Goal of this search: a lattice parameter c of 13.502 Å for AlBiO3 (R3c), with a tolerance of 0.006 Å. The setting varied is share of Bi replaced by Sb. Calculations use HSE06 in the unnamed code. Only a limited set of settings is available. It consists of 0, 7.14, 12.5 and 25 %.

We start at 7.14 %. The result is 13.415 Å. Too low, then. With one run, the direction is not yet clear. We try 12.5 % next and get 13.436 Å.

Next comes a linear estimate. The last two runs point to about 29.3 %. At 25 %, the closest setting, the result is 13.502 Å. Target reached: 25 % gives 13.502 Å. The search needed three runs.